## Biaxial strain in the (0001) plane and the volume per atom of BN (P6_3/mmc)

The task is to find the biaxial strain in the (0001) plane that brings the volume per atom of BN (P6_3/mmc) to 9.422 Å³. A deviation of up to 0.020 Å³ is accepted. We use GFN1-xTB in tblite. The calculations can be done at -0.75, 0, +0.75 and +1.5 % only.

We start at 0 %. The result is 9.189 Å³.

The value so far is too low. It is known that stretching a crystal usually gives it more volume. The next run therefore used +1.5 % and gave 9.423 Å³.

This is within the tolerance, and the search ends.

The runs suggest, by interpolation, that 9.422 Å³ is reached exactly at about +1.494 %.